Among 12 crystals of three elements, a crystal with a minimum direct gap of 3.964 eV, within 0.100 eV, is sought. Each minimum direct gap comes from a PBEsol+U calculation in Quantum ESPRESSO, done one candidate after another.

Each candidate's mean atomic mass is known beforehand and shown in the table below.

```
candidate,structure,mean atomic mass (u)
CrFeO3,R3c,31
MgZn2O3,P-3m1,34
Zr3SiO8,P-43m,36
FeRuTe4,P2/m,111
TiSiO4,F-43m,23
K2ZnO2,Immm,35
CaTiO3,R3m,27
Mg4ZnSe5,I4/m,56
Mg4ZnO5,I4/m,24
ZrTiO4,I-4m2,34
Zr3TiO8,P-43m,37
InCuO2,P6_3/mmc,53
```

In earlier results for crystals of three elements, crystals with a higher mean atomic mass mostly show a smaller minimum direct gap, and the candidates are chosen accordingly.

1. K2ZnO2 is the first candidate. Its minimum direct gap is 0.737 eV.
2. Since the result is too low, TiSiO4 is chosen for its lower mean atomic mass (23 u). It gives 4.477 eV.
3. From a linear estimate through the last two results, the target lies near a mean atomic mass of 25 u. The closest remaining candidate is Mg4ZnO5, at 24 u, giving 3.867 eV.

At 3.867 eV, Mg4ZnO5 meets the target. In total, three runs were made.